The question is which strain along [11-20] under uniaxial stress gives LiNbO2 (P6_3/mmc) a maximum zone-centre phonon frequency without LO shift of 720.14 cm⁻¹, to within 0.70 cm⁻¹, and it is answered by r2SCAN calculations in the unnamed plane-wave code. Here the available settings are -3, -2, -1 and 0 %, and results exist for no others.

A first calculation at 0 % yields 715.24 cm⁻¹. We started at one end of the available settings, and the value there is too low. Only the settings on the opposite side can help, so the next run uses -2 % and yields 725.08 cm⁻¹. A straight line through the last two runs reaches the target at about -1.0 %. The nearest available setting is -1 %, which gives 720.08 cm⁻¹. The result agrees with 720.14 cm⁻¹ to within the tolerance, and no further runs are needed.